Our goal is a density of 2.82 g/cm³ for RbN3 (P4/mmm), within 0.01 g/cm³, and the setting we can change is the biaxial strain in the (100) plane. We find it by running PBEsol calculations in Quantum ESPRESSO. Before we look for an answer, keep in mind that calculations can only be run at a fixed set of settings, namely -1.5, 0, +1.5 and +3 %.

The search starts at 0 %, where the result is 2.76 g/cm³.

At this point the result is too low. Here a basic fact helps us: stretching a crystal usually lowers its density. Following it, we choose -1.5 % for the next run and obtain 2.82 g/cm³.

We have reached 2.82 g/cm³ within the tolerance, and the search ends here.